### Search among films that contain aluminium for a given ionisation energy

The task is to find, among 15 films that contain aluminium, one with an ionisation energy of 7.7 eV within 0.1 eV. Candidates are calculated one by one with HSE06@PBE in GPAW 26.7.0. Relaxation of the crystal structures was done first, with PBEsol. Earlier calculations give the band gap of each candidate:

```
candidate,crystal structure,film,band gap (eV)
AlGa2SbAs2(100),Imm2,8.3 Å,1.33
Al5As4P(010),Cm,8.0 Å,1.84
Al4GaP5(100),I-4,4.3 Å,1.27
AlInAsP(11-20),R3m,12.2 Å,1.65
GaAlP2(11-20),–,"8 Å, P at the surface",2.01
Ga3AlN4(010),Cm,4.7 Å,2.69
LiAlF4(110),–,"9 Å, F at the surface",8.91
AlN(11-20),P6_3/mmc,6.6 Å,3.22
AlGaO3(100),C2/m,11.7 Å,4.98
Al6SbAs5(10-10),P31m,6.1 Å,1.38
Al2O3(11-20),R3m,4.5 Å,4.63
AlGa3SbAs3(010),Cm,8.2 Å,1.47
Al3Ga2AsP4(010),Cm,7.8 Å,1.96
AlGa2N3(010),Imm2,4.7 Å,2.50
Al2GaN3(010),Imm2,18.7 Å,3.70
```

For films that contain aluminium, earlier results link a larger band gap to a higher ionisation energy in most cases. The choice of the next candidate follows this trend. The search starts with Al5As4P(010), which gives 5.8 eV. The value is too low. With a larger band gap of 4.63 eV, Al2O3(11-20) is next and gives 7.8 eV. The result lies within the tolerance, so this crystal is the one sought. The search took two runs.